We look for a density of 5.656 g/cm³, within 0.100 g/cm³, among 12 crystals that contain indium. One crystal is calculated at a time. The method is HSE06, and the program is the unnamed code.

The table below gives the known mean atomic mass of every candidate.

```
candidate           mean atomic mass (u)
NaInS2 (I-42d)                        50
La2ScInO6 (R-3)                       53
BaMgIn3 (I-4m2)                      101
In4GeSb2Se (I-42m)                   107
InSb (zinc blende)                   118
LiIn2AgS4 (I-4)                       59
Ba2GaIn3O8 (P3)                       58
In2GeTe (I-42d)                      107
In3Rh2 (P-3m1)                       110
Ga4InAs4N (R3m)                       71
Ga3InP4 (Pm-3m)                       56
In7Ag (P-6m2)                        114
```

Earlier results for crystals that contain indium show a trend. Those with a higher mean atomic mass mostly have a higher density. This trend guides the choice of candidates.

1. The first crystal tried is Ga3InP4, with a density of 5.213 g/cm³.
2. The result is below the target. The next candidate should have a higher mean atomic mass. That is LiIn2AgS4, at 59 u, which gives 4.116 g/cm³.
3. LiIn2AgS4 did not follow the tendency. Its result is further from the target. The mean atomic mass is not the whole story, and the search goes on. To bring the value up, a crystal with a higher mean atomic mass is chosen. This is Ga4InAs4N (71 u), which gives 5.514 g/cm³.
4. This is too low. So a crystal with a higher mean atomic mass is next: BaMgIn3, with 101 u. It gives 5.678 g/cm³.

The result is within the tolerance of the target. This crystal is the answer, found after four runs.